### A crystal with a target longitudinal speed of sound among crystals of three elements

The question is which of 12 crystals of three elements has a longitudinal speed of sound within 0.100 km/s of 2.768 km/s. Calculations with SevenNet-l3i5 in SevenNet 0.13.0 are made for one candidate after another.

For each candidate, the volume per atom is available from earlier calculations. The table that follows gives these values.

| candidate | volume per atom (Å³) |
|---|---|
| BaMg2Bi2 (P-3m1) | 35.15 |
| FeCo4Ni3 (P-6m2) | 10.88 |
| MnCo5Pt2 (I4/mmm) | 12.38 |
| FeNi3O4 (Pm-3m) | 9.69 |
| ScInO3 (R3c) | 12.60 |
| Al2Co2Pt (I4/mmm) | 12.43 |
| AlGaO3 (cubic perovskite) | 9.84 |
| NbSiC2 (P3m1) | 12.39 |
| FeNiW6 (Pm-3) | 15.14 |
| TiCuSb (P6_3/mmc) | 16.88 |
| MgZn5O6 (Cm) | 12.38 |
| TaNbC2 (Pmmn) | 11.35 |

Earlier results for crystals of three elements point to a relation between volume per atom and longitudinal speed of sound. A larger volume per atom mostly comes with a lower longitudinal speed of sound. The search is guided by this relation.

The search starts with TaNbC2, which gives 6.954 km/s.

Since the result lies above the target, a crystal with a larger volume per atom is taken next: BaMg2Bi2, at 35.15 Å³, which gives 2.827 km/s.

This crystal is therefore the one that was sought.